At which biaxial strain in the (001) plane does the band gap of Rb2Pt3S4 (Fmmm) reach 1.26 eV, within 0.01 eV? Calculations with PBEsol in VASP 6.6.1 answer this. We can compute results at -3, -2, -1 and 0 %, and at no other setting.

A first run at 0 % gives 1.33 eV. The search started from an extreme setting. That run gave a value that was too high. All remaining settings therefore lie on one side. The next choice was -1 %, which gave 1.30 eV.

By a linear estimate from the last two runs, the target lies near -2.3 %. The closest setting is -2 %. Its result is 1.26 eV. The value falls within the tolerance. The search took three runs in all.